Control of the thickness of a film with (110) faces to set the electron affinity of NaLaO2 (I4_1/amd)

For NaLaO2 (I4_1/amd), the thickness of a film with (110) faces required for an electron affinity of 1.86 eV within 0.01 eV is located by successive PBE+rVV10L runs in VASP. Structural relaxation was performed with PBE before the property calculations. Calculations are available only at the following settings: 5.1, 6.8, 8.5 and 10.2 Å.

The first run, at 10.2 Å, gives 1.79 eV. With the first result, obtained at the end of the range, lying below the target, the remaining candidates all lie on one side. 8.5 Å follows and yields 1.82 eV.

Since the previous step was too small, the next setting is 6.8 Å, with 1.86 eV. As this is within tolerance of the target value, no further runs are needed.